**The biaxial strain in the (001) plane needed for a set mean nearest-neighbour distance of Ba10Al10InBi (Pmm2)**

Goal: the biaxial strain in the (001) plane at which Ba10Al10InBi (Pmm2) has a mean nearest-neighbour distance of 3.1488 Å, within 0.0010 Å. Calculations with PBEsol in the unnamed plane-wave code. Settings other than 0, +0.8, +1.6 and +2.4 % cannot be run.

At 0 % the result is 3.1462 Å.
The result so far is too low, and stretching a crystal usually moves its atoms apart. +0.8 % is therefore next and gives 3.1512 Å.
Between 0 % and +0.8 % the result crosses the target of 3.1488 Å, but both miss the tolerance, and there is no setting between them. Best result: 3.1512 Å, for +0.8 %. A straight line between the two reaches the target near +0.42 %.